Calculations with PBE in VASP are used to establish the biaxial strain in its plane that gives WMoS4 (single layer) a minimum direct gap of 1.784 eV, to within 0.010 eV. The available settings are restricted to -1.5, -0.75, 0, +0.75 and +1.5 %.

A first calculation is made at 0 %, with the result 1.712 eV.
As the result is too low and a single run does not indicate the direction, a second calculation is performed at +0.75 %, yielding 1.636 eV.
On a straight line through the last two results the target lies near −0.71 %. This is approximated by −0.75 %, which gives 1.780 eV.
The target of 1.784 eV is thus reached within the tolerance, and the search ends here.

In the table below, each run is given in the order in which it was performed.

<table>
<tr><th>strain (%)</th><th>minimum direct gap (eV)</th></tr>
<tr><td>0</td><td>1.712</td></tr>
<tr><td>0.75</td><td>1.636</td></tr>
<tr><td>−0.75</td><td>1.780</td></tr>
</table>